**The thickness of a film with (110) faces required for a given ionisation energy of InP (zinc blende)**

The aim is to establish the thickness of a film with (110) faces for which the ionisation energy of InP (zinc blende) lies within 0.010 eV of 5.390 eV. To this end, runs at several settings were made with PBE in Quantum ESPRESSO. It should be understood that results can be obtained solely at 4.2, 8.4, 12.6 and 16.9 Å.

A first calculation at 12.6 Å yields 5.185 eV.
The result lies below the target. To establish which way to move, a second run is made at 4.2 Å, yielding 5.392 eV.
This value lies within the tolerance, so no further runs are needed.